## Tuning the band gap of SnS2 (R-3m) by strain along [1-100] under uniaxial stress

For SnS2 (R-3m), the strain along [1-100] under uniaxial stress is sought at which the band gap equals 2.496 eV to within 0.020 eV. The runs use PBEsol0 in the unnamed plane-wave code. The crystal structures had been relaxed beforehand with r2SCAN+D3(BJ). Calculations can be done at 0, +1.5, +3 and +4.5 % and at no other setting.

The search begins at +3 %, with a result of 2.629 eV.

The result exceeds the target, and a single run gives no direction. A second run at +4.5 % yields 2.502 eV.

The result lies close enough to 2.496 eV, so the search stops after two runs.